The aim is to find the biaxial strain in the (0001) plane at which the minimum direct gap of WSeS (P-3m1) comes to 1.409 eV, within 0.020 eV, using PBE+D3(BJ) calculations in GPAW. Calculations can be carried out only at the following settings: -2, -1, 0, +1 and +2 %.

The first run, at 0 %, gives 1.171 eV. Since the value is too low and a single run gives no direction, a second run follows at −1 %, giving 1.316 eV. A straight line through the last two runs reaches the target at about −1.6 %. The nearest available setting is −2 %, which gives 1.408 eV. That result lies within the tolerance, so the search stops here after three runs.